# Finding a crystal with a chosen electron affinity among films that contain oxygen

Here we search 12 films that contain oxygen for an electron affinity of 4.58 eV within 0.10 eV. We run PBE+D4 calculations in CP2K 2026.2, one candidate after the other. The structures used here had already been relaxed with another method, PBEsol. Earlier calculations provide the band gap for all candidates, listed here.

| candidate | crystal structure | film | band gap (eV) |
|---|---|---|---|
| KLaC2O6(010) | Cm | 5.2 Å | 4.18 |
| Ag2O(111) | Pn-3m | 10.9 Å | 0.37 |
| InCuO2(11-20) | P6_3/mmc | 8.3 Å | 0.15 |
| CaSb2O6(11-20) | P-31m | 10.5 Å | 1.71 |
| Ca4P2O(100) | I4/mmm | 11.1 Å | 0.18 |
| CsCNO(001) | Pnma | 11.2 Å | 4.51 |
| AlBiO3(11-20) | R3c | 10.7 Å | 2.16 |
| Ga2O3(100) | C2/m | 11.9 Å | 2.24 |
| SrO(001) | rock salt | 10.3 Å | 2.61 |
| SiO2(101) | rutile | 6.8 Å | 4.60 |
| Si2N2O(010) | Cmc2_1 | 5.5 Å | 2.63 |
| ZnO(10-10) | wurtzite | 5.6 Å | 1.37 |

For films that contain oxygen, earlier results give a useful rule: the band gap and the electron affinity mostly move in opposite directions, so a larger band gap points to a smaller electron affinity. We let this guide the search.

For CsCNO(001), our first candidate, the calculation gives 1.11 eV. We fell short, so next comes Ag2O(111), whose band gap of 0.37 eV is smaller. Its result is 4.66 eV. So this crystal fits the target within the tolerance, and we stop here.